### A defect formation energy target and a screen of point defects in crystals that contain nitrogen

Among 14 point defects in crystals that contain nitrogen, which one reaches a defect formation energy of 10.201 eV, within 0.300 eV? Candidates are calculated one by one with LDA in VASP. Here is the outward shift of the neighbours for each candidate, taken from earlier calculations:

\begin{tabular}{lrrr}
\hline
candidate & crystal structure & defect & mean outward shift of neighbours (Å) \\
\hline
In3As2N & P3m1 & N-on-As antisite (site 2 of 2), cell of 24 atoms & -0.3 \\
W2MoN3 & P-6m2 & W vacancy, cell of 23 atoms & 0.0 \\
HfTaCN & R3m & Ta vacancy, cell of 27 atoms & 0.1 \\
Ti3CN2 & P2\_1/m & C vacancy, cell of 23 atoms & 0.1 \\
TaNb2N3 & P-6m2 & Nb vacancy, cell of 23 atoms & 0.1 \\
HfSi2N4 & Pm & N vacancy (site 2 of 8), cell of 27 atoms & 0.0 \\
TaNbCN & R3m & C vacancy, cell of 27 atoms & 0.0 \\
Si3N4 & I-43d & Si vacancy, cell of 27 atoms & 0.1 \\
Al2InN3 & Cm & N vacancy (site 3 of 6), cell of 35 atoms & 0.0 \\
Ti4CN & Cmmm & N vacancy, cell of 23 atoms & 0.0 \\
Al5GaN6 & Cm & Ga-on-Al antisite (site 2 of 5), cell of 36 atoms & 0.0 \\
Si9Ge3N16 & P1 & Si vacancy (site 8 of 9), cell of 27 atoms & 0.5 \\
Ta2NbN3 & P-6 & Ta-on-Nb antisite, cell of 36 atoms & 0.0 \\
Zr4HfCN4 & R-3m & N vacancy (next to 3 Hf and 3 Zr), cell of 29 atoms & 0.1 \\
\hline
\end{tabular}

Going by earlier results for point defects in crystals that contain nitrogen, those with a larger outward shift of the neighbours mostly have a higher defect formation energy. This guides which one to try.

For the N vacancy in Al2InN3, the first candidate, the calculation gives 4.935 eV. The value falls short, so the choice falls on the Ta vacancy in HfTaCN, which has a larger outward shift of the neighbours of 0.1 Å. It gives 3.277 eV. Against expectation, the Ta vacancy in HfTaCN lands further from the target, which shows that outward shift of the neighbours isn't the only factor. Since the result is below the target, I picked the Si vacancy in Si9Ge3N16, with a larger outward shift of the neighbours of 0.5 Å, and got 10.141 eV. With that, the search is over, since this crystal meets the target within tolerance.